Finding the biaxial strain in its plane that gives PbO (single layer) a target mean nearest-neighbour distance

Calculations with PBEsol, done in VASP, are used to find the biaxial strain in its plane at which the mean nearest-neighbour distance of PbO (single layer) comes to 2.3230 Å, within a tolerance of 0.0007 Å. For reference, the available settings are 0, +0.5, +1 and +1.5 %, and no others.

We begin at 0 %, which gives 2.3185 Å. So far the result is too low, and stretching a crystal usually moves its atoms apart. The search therefore continues with +1 %, and the value becomes 2.3275 Å.

A linear estimate based on the two most recent runs points to about +0.50 %. Running at the nearest setting, +0.5 %, gives 2.3230 Å. With 2.3230 Å at +0.5 %, the target is met.